# The Poisson's ratio of GaBP2 (R3m) as a function of strain along [11-20] under uniaxial stress

The aim here is to find the strain along [11-20] under uniaxial stress that gives GaBP2 (R3m) a Poisson's ratio of 0.2051, within 0.0005. I ran the calculations with PBEsol in Quantum ESPRESSO. The available settings are 0, +1.5, +3 and +4.5 %. No runs are possible between or beyond these values.

I began with a run at 0 % and got 0.2095.

My first run used a setting at one end of the available range, and its value was already too high. That left only the settings on one side, so I ran +3 % next, which gave 0.2008.

The last two runs put the target at about +1.5 % on a straight line. At +1.5 %, the nearest available setting, I got 0.2050.

Since this lies within the tolerance, no further runs were needed. The search took three runs in total.